Goal for AlGaSbAs (R3m): find the biaxial strain in the (0001) plane at which its strain normal to the plane reaches 1.1 %, within 0.2 %. We calculate this with PBEsol in VASP. The available settings are limited to -3, -1.5, +1.5 and +3 %, and the answer must be sought among these.

At +1.5 % the first run comes out at -0.7 %. -1.5 % is the next setting to try, since the current value is too low and a crystal that is stretched in a plane usually gets thinner across it. It comes out at 0.8 %. That moved toward the target but fell short, so a run further on at -3 % gives 1.6 %. So the available settings skip over the target: -3 % and -1.5 % are adjacent, their results straddle 1.1 %, and both are outside the tolerance. Closest is -1.5 % at 0.8 %. Linear interpolation between them suggests about -2.1 %.